At which pressure does AlGa5AsP5 (Cm) reach a lattice parameter c of 10.892 Å, within 0.004 Å? This is determined by calculations with LDA in VASP 6.6.1. Calculations are available only at 0, 0.5, 1 and 1.5 GPa.

A first calculation at 1.5 GPa gives 10.840 Å. The current value is too low. Since pressure usually shortens the lattice parameters, the next setting is 0.5 GPa, which gives 10.882 Å. Right direction, insufficient step. Next run at 0 GPa: 10.904 Å. The target 10.892 Å is bracketed but not met. The results for 0 GPa and 0.5 GPa, two neighbouring settings, both miss the tolerance. 0.5 GPa is the closer of the two, with 10.882 Å. A linear fit through both results meets 10.892 Å at about 0.27 GPa.